Which of 9 crystals that contain iodine has a band gap of 0.824 eV, to within 0.100 eV? The band gap is calculated for one candidate at a time, with PBE in VASP.

The following table gives the mean nearest-neighbour distance for each candidate, as found in earlier calculations.

```json
[
  {"candidate": "Hg2As3I", "structure": "C2/c", "mean nearest-neighbour distance (Å)": 2.6582},
  {"candidate": "Co2PI", "structure": "P-6m2", "mean nearest-neighbour distance (Å)": 2.4194},
  {"candidate": "Ag3SI", "structure": "Pm-3m", "mean nearest-neighbour distance (Å)": 2.7020},
  {"candidate": "Tl2Cd2I3Cl3", "structure": "P-4m2", "mean nearest-neighbour distance (Å)": 2.9407},
  {"candidate": "Cs2NaBiI6", "structure": "I4/mmm", "mean nearest-neighbour distance (Å)": 3.3624},
  {"candidate": "Ba3SrI4O2", "structure": "Cm", "mean nearest-neighbour distance (Å)": 2.8972},
  {"candidate": "Cs2RhI3Cl3", "structure": "R3m", "mean nearest-neighbour distance (Å)": 2.8002},
  {"candidate": "CsNaI2", "structure": "P-3m1", "mean nearest-neighbour distance (Å)": 3.4857},
  {"candidate": "Cs2TeI6", "structure": "Fm-3m", "mean nearest-neighbour distance (Å)": 3.2628}
]
```

Previous work on crystals that contain iodine shows that a larger mean nearest-neighbour distance mostly comes with a larger band gap, which gives us a sensible order in which to try the candidates. The first candidate is Cs2RhI3Cl3, whose band gap comes out at 0.000 eV. Since the value is too low, we try Tl2Cd2I3Cl3, whose mean nearest-neighbour distance is larger at 2.9407 Å. The result is 0.757 eV. That is within the tolerance, so the search ends here after two runs.